Searching crystals that contain tin for a wanted value of transverse speed of sound

The target was a transverse speed of sound of 3.6 km/s, with a tolerance of 0.1 km/s, and the candidates were 11 crystals that contain tin. Each run used PBE in GPAW and covered a single candidate.

Earlier calculations had given the mean nearest-neighbour distance for every candidate. These values are collected in the following table.

| candidate | mean nearest-neighbour distance (Å) |
|---|---|
| Mg4SnPbO8 (F-43m) | 2.0541 |
| HfSnO3 (cubic perovskite) | 2.2495 |
| MnSnO4 (Cmmm) | 1.9478 |
| CsRbSn2Br6 (P4/mmm) | 3.1774 |
| SiGe2Sn (P-4m2) | 2.5173 |
| ScTaPd2Sn2 (R3m) | 2.6883 |
| Si5Sn3 (P-43m) | 2.4928 |
| SrSnO3 (cubic perovskite) | 2.2204 |
| Cs2SnCl6 (Fm-3m) | 2.7679 |
| Sc3SnB (Pm-3m) | 2.5175 |
| Si6SnPb (R3m) | 2.4669 |

Earlier data on crystals that contain tin showed a larger mean nearest-neighbour distance mostly paired with a lower transverse speed of sound. The next candidate was chosen with this in mind.

For the first candidate, Si6SnPb, the calculation gave 3.1 km/s. The value lay below the target, so the search moved to a smaller mean nearest-neighbour distance. For SrSnO3, with 2.2204 Å, the calculation gave 3.8 km/s. From the last two results, a linear estimate gave a mean nearest-neighbour distance of about 2.2908 Å. Of those not yet calculated, HfSnO3 was nearest at 2.2495 Å. It gave 3.2 km/s. After three runs, the search was stopped. The results gathered and the guiding rule placed the mean nearest-neighbour distance of the wanted crystal between 2.2204 Å and 2.2495 Å, but no remaining candidate had a value there. Of the crystals computed, SrSnO3 came closest, with 3.8 km/s.